**Biaxial strain in the (001) plane required for a given band gap of Ga5SbAs2P2 (Cm)**

Calculations with HSE06@PBE in GPAW determine which biaxial strain in the (001) plane brings the band gap of Ga5SbAs2P2 (Cm) to 1.240 eV, within 0.008 eV. Before these calculations, all structures had been relaxed with PBEsol. Only the settings -1, 0, +1 and +2 % are accessible to the calculations.

The first run, at 0 %, gives 1.299 eV. This is above the target. One run does not show which direction lowers the value, so a second run is made at -1 %. It gives 1.325 eV. By a linear estimate through the last two points, the target lies at about +2.3 %. The next run uses +2 % and yields 1.169 eV. A straight line through the two latest results gives about +0.6 %. The nearest setting that can be used is +1 %. It gives 1.240 eV. This meets the target of 1.240 eV within the tolerance, and the search is complete after four runs.